I want the share of Nb replaced by Ba at which Nb (bcc) has a lattice parameter a of 3.3138 Å, to within 0.0040 Å. To find it, I run HSE06 calculations in the unnamed plane-wave code. Only the following settings can be computed: 0, 3.12, 6.25 and 12.5 %.

A first run at 0 % yields 3.2892 Å. Starting from the extreme setting gave a value that is too low, so I move inward to 6.25 %. The result is 3.3312 Å. I draw a straight line through the last two results. It meets the target near 3.7 %, so I run at 3.12 %, the closest setting, and get 3.3119 Å. I am now within the tolerance of the target and stop after three runs.